## Searching crystals that contain indium for a specified band gap

This search looks for a crystal with a band gap of 0.205 eV, within 0.050 eV, among 12 crystals that contain indium. Each candidate is calculated separately with PBEsol as implemented in VASP. The mean atomic mass of each candidate is already known and is listed below.

| candidate | mean atomic mass (u) |
|---|---|
| Al2In4P3N3 (P3m1) | 54 |
| Ga2InB2P5 (I-4m2) | 43 |
| SrIn (CsCl type) | 101 |
| In2Ag3Au (Pm) | 125 |
| GaIn2As2N (P3m1) | 77 |
| RbInH8N4 (P4/n) | 19 |
| Ga5InAs6 (R3) | 76 |
| In2BiBr (Imm2) | 130 |
| ScIn3B2N6 (Cm) | 41 |
| Sc2GaInN4 (Cmmm) | 41 |
| Al3In5N8 (C2/m) | 48 |
| YGa3In2N6 (P31m) | 51 |

For crystals that contain indium, earlier results indicate that the band gap is mostly smaller where the mean atomic mass is higher. This trend is used to select the next candidate.

In2BiBr is calculated first. Its band gap is 0.000 eV.

The result is too low. The next candidate therefore has a lower mean atomic mass: SrIn, at 101 u, which gives 0.000 eV.

This is below the target, so a crystal with a lower mean atomic mass is taken next: GaIn2As2N, with a mean atomic mass of 77 u. It gives 0.000 eV.

As the result lies below the target, Ga5InAs6 is chosen next for its lower mean atomic mass of 76 u. It yields 0.172 eV.

The value is within the tolerance of the target, so this is the crystal that was looked for, and four runs were needed.